How to tune the mean nearest-neighbour distance of La2Mn2Se2O3 (I4/mmm) through the strain along [100] under uniaxial stress

At which strain along [100] under uniaxial stress does the mean nearest-neighbour distance of La2Mn2Se2O3 (I4/mmm) reach 2.3671 Å? We allow a tolerance of 0.0020 Å and find the answer with r2SCAN calculations in the unnamed code. We cannot choose any setting we like here. The only ones we can run are -3, -2, -1 and 0 %.

The search starts at −1 %, where the result is 2.3551 Å. The value so far is too low. We know that stretching a crystal usually moves its atoms apart, so the next setting should lie on the side this points to. We try 0 %, which gives 2.3664 Å. This is close enough to the target of 2.3671 Å, so the search ends after two runs.